There are 11 crystals that contain germanium to choose from. We look for one with a volume per atom of 19.8 Å³, within 0.5 Å³. The volume per atom is calculated with PBEsol in GPAW, one candidate at a time.

For all candidates, the mean atomic mass is known in advance. It is listed below.

```
candidate           mean atomic mass (u)
Mn2Co2SiGe (P-6m2)                    55
MgGeAs2 (R-3m)                        62
Ge5Se3S2 (C2/m)                       66
NiRuSiGe (P2_1)                       65
GeB12C2 (Cm)                          15
GeTe (zinc blende)                   100
YAl2SiGe (P3m1)                       49
Ni3PtSi3Ge (Pm)                       66
Ge6TeSe3S2 (P1)                       72
Ge2PbSe3 (Immm)                       98
CoNiGe2 (P4/mmm)                      66
```

Earlier results for crystals that contain germanium show a trend. Those with a higher mean atomic mass mostly have a larger volume per atom. We use this to choose the next candidate. The first candidate is GeB12C2. Its volume per atom comes out as 8.0 Å³. Too low. We move to a higher mean atomic mass and choose YAl2SiGe (49 u). The result is 20.0 Å³. The value agrees with 19.8 Å³ within the tolerance. So this crystal is the one we wanted.